Tuning the minimum direct gap of Al3InCd2O8 (Cm) by biaxial strain in the (001) plane

The aim was to find the biaxial strain in the (001) plane at which the minimum direct gap of Al3InCd2O8 (Cm) came to 1.061 eV, within 0.010 eV. The runs used PBEsol in GPAW. Only a fixed set of settings was available for the simulations: 0, +1.5, +3 and +4.5 %.

The search began at +4.5 %, which gave 0.967 eV. An extreme setting opened the search and produced a value below the target. The next step therefore went the only way left, to +3 %, where the result was 1.063 eV. That was close enough to 1.061 eV, and the search ended after two runs.